**Selection of crystals that contain gallium by minimum direct gap**

For 12 crystals that contain gallium, the minimum direct gap is not yet known. The crystal that reaches 1.59 eV, within 0.05 eV, is located by calculating the candidates successively with PBE in SIESTA.

The following table gives the mean atomic mass of every candidate, which is available beforehand:

| candidate | structure | mean atomic mass (u) |
|---|---|---|
| MgGa2GeN4 | I-4 | 36.6 |
| AlGa3Cu4O8 | P-3m1 | 38.6 |
| GaIn3P4 | R3m | 67.3 |
| Sc2GaIn2N5 | Cm | 45.9 |
| Sc2Ga3InN6 | Cm | 41.5 |
| Y3GaN4 | P-43m | 49.1 |
| Ga3As2P | Imm2 | 65.0 |
| Ga5InAs3P3 | P31m | 65.1 |
| Al3Ga2BP6 | P3m1 | 34.8 |
| Ga4As3P | P-43m | 66.8 |
| Ga3AlAs4 | P3m1 | 67.0 |
| GaInAsP | Cm | 72.6 |

Among crystals that contain gallium, a higher mean atomic mass has generally gone together with a smaller minimum direct gap in earlier results, and the search makes use of this.

1. For MgGa2GeN4, the first candidate, the calculation yields 1.74 eV.
2. A higher mean atomic mass is called for, as the last value was too high. For Sc2Ga3InN6, with a mean atomic mass of 41.5 u, the calculation gives 1.27 eV.
3. On a linear estimate from the two most recent results, the target corresponds to a mean atomic mass near 38.2 u. The closest remaining candidate is AlGa3Cu4O8, at 38.6 u. Its result is 1.61 eV.

This value agrees with the target of 1.59 eV within the tolerance, so this crystal is the one sought.